## Matching a chosen band gap within a set of crystals that contain lithium

Goal of this workflow: among 10 crystals that contain lithium, find one whose band gap is within 0.100 eV of 1.271 eV. The candidates are calculated one at a time in FLEUR at the PBE level. The structures used here were relaxed beforehand with PBEsol. We already have the mean atomic mass of all candidates. Here it is:

| candidate | mean atomic mass (u) |
|---|---|
| LiPbP (P4_2/mmc) | 81.7 |
| BaLiH3 (cubic perovskite) | 29.5 |
| LiTlCuAu (F-43m) | 118.0 |
| LiLa3 (Cu3Au type) | 105.9 |
| LiInS2 (P3m1) | 46.5 |
| Li4Au2SnPb (R3m) | 93.5 |
| LiIO3 (P6_3) | 36.4 |
| Li2Te (antifluorite) | 47.2 |
| Li3BiS3 (R3c) | 46.6 |
| LiBiO3 (R-3) | 52.8 |

Among crystals that contain lithium, a higher mean atomic mass has mostly gone with a smaller band gap in earlier results, and the search uses this to choose candidates.

We start with LiPbP, which gives 0.000 eV.

We need to go up, so we try LiBiO3, whose mean atomic mass of 52.8 u is lower. The calculation gives 1.295 eV.

This is the crystal we were looking for, and the search ends here.